Using PBEsol in VASP 6.6.1, the net spin moment per atom of 12 films that contain iron is calculated one at a time until one comes to 1.4 μB, within 0.1 μB.

For reference, these are the densities of states near the Fermi level of the candidates, known from earlier calculations:

| candidate | crystal structure | film | DOS within 0.2 eV of the Fermi level (states/eV per atom) |
|---|---|---|---|
| FeNi3B4(010) | Amm2 | 7.1 Å | 0.44 |
| Fe3CoNiPt(110) | P4mm | 3.7 Å | 0.93 |
| ZnFeNi2(110) | Pmmm | 8.1 Å | 0.73 |
| Fe7Mo2(001) | – | 13 Å, Mo at the surface | 1.02 |
| CrFeTeSe(11-20) | P3m1 | 3.9 Å | 1.14 |
| TiFeSb(110) | half-Heusler | 8.3 Å | 0.82 |
| FeCoPd(110) | I4mm | 7.8 Å | 1.09 |
| MnGaFeBi(100) | Pmn2_1 | 8.2 Å | 0.67 |
| FeB(001) | Pnma | 5.9 Å | 0.61 |
| Fe2Co3(001) | C2/m | 4.0 Å | 1.00 |
| Fe3Si(110) | Fm-3m | 7.8 Å | 0.87 |
| Fe5CoNi4(110) | P2/m | 4.3 Å | 1.09 |

In earlier results for films that contain iron, the ones with a higher density of states near the Fermi level were mostly also the ones with a larger net spin moment per atom, and that guided the order of the search.

1. Starting with ZnFeNi2(110), the result was 0.9 μB.
2. Since the result is below the target, I moved to a higher density of states near the Fermi level and took Fe3Si(110) (0.87 states/eV per atom), which gave 1.4 μB.

With 1.4 μB, Fe3Si(110) meets the target of 1.4 μB. In all, this took two runs.